### Sheets that contain sulfur: locating a crystal by its electron affinity

The aim is to find, among 10 sheets that contain sulfur, one with an electron affinity of 5.001 eV (tolerance 0.070 eV). Each candidate is calculated in turn with HSE06 in VASP 6.6.1. All calculations use structures relaxed previously with PBEsol. Known band gaps from earlier calculations, per candidate:

```
candidate    band gap (eV)
CoPS4                2.165
CdSnP2S6             2.586
Zr2TiS6              1.384
CdSnSb2S6            1.622
Zr3SnS8              0.889
NbSI2                1.290
Zr8Te3SeS12          0.529
Zr3SeS5              1.751
CdSnAs2S6            1.965
GeS                  1.837
```

For sheets that contain sulfur, previous results show a trend: larger band gap, mostly smaller electron affinity. The choice of candidates follows it.

Starting with GeS, the electron affinity comes out as 2.941 eV.

Below target, so the next candidate has a smaller band gap: Zr8Te3SeS12 at 0.529 eV. It gives 4.967 eV.

That is close enough to 5.001 eV to be within the tolerance, so this crystal is the one sought.